The aim here is a mean nearest-neighbour distance of 2.1158 Å for Sr3HfTiO7 (I4mm), to within 0.0004 Å, by adjusting the strain along [100] under uniaxial stress. Each trial is a calculation with PET-OMAD-S in UPET. Only the following settings can be computed: -2.4, -1.2, 0, +1.2 and +2.4 %.

We begin at 0 %, which gives 2.1196 Å. It is known that stretching a crystal usually moves its atoms apart. Because the result obtained so far is too high, the next run uses -2.4 %, and it yields 2.1119 Å. Following a straight line through the latest two runs leads to roughly -1.2 %. At -1.2 %, the closest setting, the value is 2.1156 Å. This is close enough to the target of 2.1158 Å, so the search stops after three runs.